**Finding the strain along [001] under uniaxial stress that gives Sr2TiSnO6 (I4/m) a wanted mean nearest-neighbour distance**

For Sr2TiSnO6 (I4/m), the mean nearest-neighbour distance is to be brought to 2.1226 Å, within 0.0004 Å, by choosing the strain along [001] under uniaxial stress. Calculations with PBE in VASP 6.6.1 at different settings settle the question. Calculations are available only at 0, +1, +2 and +3 %, so the answer has to be chosen from among these settings.

The search opens with a run at 0 %, which gives 2.1172 Å. As the value we have is too low, we use the fact that stretching a crystal usually moves its atoms apart to decide where to go next. This points to +1 %, for which the calculation gives 2.1196 Å.

A linear estimate based on the last two runs gives about +2.2 %. The nearest possible setting, +2 %, yields 2.1224 Å. Since this lies within the tolerance of the target value, we stop here, having made three runs in total.

The following table gathers the runs from the steps above, kept in the sequence in which they were made.

```
strain (%)	mean nearest-neighbour distance (Å)
0	2.1172
1	2.1196
2	2.1224
```